Dependence of the volume per atom of YInN2 (P2_1/m) on biaxial strain in the (010) plane

For YInN2 (P2_1/m), we seek the biaxial strain in the (010) plane at which the volume per atom comes to 13.24 Å³ within 0.04 Å³, using PBEsol calculations in VASP. Calculations are available only at -1.5, 0, +1.5 and +3 %, so the answer must be chosen from these settings.

Starting at 0 % gives 13.49 Å³. The value so far is too high. Since stretching a crystal usually gives it more volume, the next run uses -1.5 %, which gives 13.23 Å³. The target of 13.24 Å³ is thereby reached within the tolerance, after two runs in total. By interpolation, a value of precisely 13.24 Å³ is expected near -1.44 %.